The task is set for Zn2GaSi (Heusler). At which pressure does its density come to 6.152 g/cm³, within 0.060 g/cm³? Calculations with MACE-MPA-0 in MACE 0.3.16 are used to answer this. Available settings: 0, 4, 8 and 12 GPa. No other settings can be run.

The first run is made at 0 GPa. It gives 5.641 g/cm³. The present value is too low. The side to search is set by a known relation: pressure raises the density. Accordingly 8 GPa is used. It yields 6.271 g/cm³. Since the target falls between the results at 0 GPa and 8 GPa, 4 GPa is used next. This gives 5.981 g/cm³. Between 4 GPa and 8 GPa, no further settings are available. The target of 6.152 g/cm³ falls between their results, but neither is within the tolerance. The closer value, 6.271 g/cm³, is given by 8 GPa. By a straight line between the two results, the target would be reached at about 6.4 GPa.